We seek the biaxial strain in the (001) plane that brings the volume per atom of Li3Sb (Fm-3m) to 17.521 Å³. The tolerance is 0.030 Å³. Calculations use r2SCAN in GPAW 26.7.0. Calculations are available only at -1.6, -0.8, 0, +0.8 and +1.6 %.

We start at 0 %. This gives 17.660 Å³. Because stretching a crystal usually gives it more volume, a result that is too high points to -0.8 %. That setting gives 17.531 Å³. The tolerance is met, and the search ends here.